To find a crystal with a formation energy of -1.24 eV/atom, within 0.10 eV/atom, candidates from a set of 10 crystals of three elements are calculated one by one. The calculations use PBE+U in VASP 6.6.1.

Below, the candidates are listed with their mean atomic mass, which did not need to be calculated for the search.

```
candidate	structure	mean atomic mass (u)
HfCrO4	P2_1/c	49
Eu3Al2Ru6	Im-3m	101
EuCu3Si7	R-3c	49
Eu4MgPt	F-43m	138
Mn2Te3O8	C2/c	48
La2Mn2O7	Cmc2_1	45
Na4Mn5O12	P-3	27
Gd4Mn2P5	P-3m1	81
TiMn5O8	C2/m	32
V2Zn3O8	Cmce	33
```

For crystals of three elements, the mean atomic mass and the formation energy have mostly risen together in earlier results. Those with a higher mean atomic mass tend to have a higher formation energy, and this guides the choice.

First, Na4Mn5O12 is calculated. Its formation energy is -1.81 eV/atom.

That is below the target. The next candidate therefore has a higher mean atomic mass: Mn2Te3O8, at 48 u, which gives -1.74 eV/atom.

The last result is too low, so a crystal with a higher mean atomic mass is next: HfCrO4, whose mean atomic mass is 49 u. It gives -2.98 eV/atom.

With HfCrO4, the result went the wrong way. This shows that the mean atomic mass is not the only factor, and the search continues from here. To bring the result up, the search picks a crystal with a higher mean atomic mass: Eu3Al2Ru6 (101 u). It gives 0.03 eV/atom.

A linear estimate from the last two results places the target near a mean atomic mass of 79 u. The closest remaining candidate is Gd4Mn2P5, at 81 u. It gives -1.22 eV/atom.

It matches the target of -1.24 eV/atom, so the search ends here.